Calculations with PBEsol in VASP are used to find the pressure at which the density of InTlPN (R3m) comes to 7.509 g/cm³, within 0.020 g/cm³. Calculations can be run only at the settings 0, 1.5, 3 and 6 GPa, so the answer has to be taken from among these values.

A first run is made at 0 GPa. It gives 7.242 g/cm³. Here the value is too low, and pressure raises the density. This points to 1.5 GPa as the next setting, which yields 7.375 g/cm³. A linear estimate from the last two results places the target near 3.0 GPa, so the next run is at 3 GPa, the closest setting. It gives 7.500 g/cm³. This is close enough to the target to fall within the tolerance, and the search finishes with three runs.